A worked search: matching a target work function among sheets that contain niobium

The task is to pick, from 10 sheets that contain niobium, the one whose work function is 5.50 eV within 0.03 eV. We work through the candidates one by one, using PBE+D3(BJ) in GPAW 26.7.0.

Earlier calculations give the mean nearest-neighbour distance for every candidate, as shown in the following table.

| candidate | form | mean nearest-neighbour distance (Å) |
|---|---|---|
| NbWS4 | single layer | 2.422 |
| NbMoS4 | single layer | 2.422 |
| NbWTe4 | 4 layers | 2.755 |
| NbWSe3S | 2 layers | 2.491 |
| Nb3MoS8 | 2 layers | 2.438 |
| HfNb3S8 | 2 layers | 2.479 |
| Nb2CS2 | 3 layers | 2.325 |
| NbSnSeS3 | single layer | 2.493 |
| NbWSe4 | 2 layers | 2.545 |
| TaNbO4 | single layer | 2.026 |

Earlier results for sheets that contain niobium show that those with a larger mean nearest-neighbour distance mostly have a smaller work function. We can use this to guide our choice.

First up is NbWTe4, for which we obtain 4.78 eV. We are below the target, so we go to NbSnSeS3, whose mean nearest-neighbour distance of 2.493 Å is smaller. This gives 5.49 eV. This is within the tolerance of the target, so this crystal is the one we were looking for.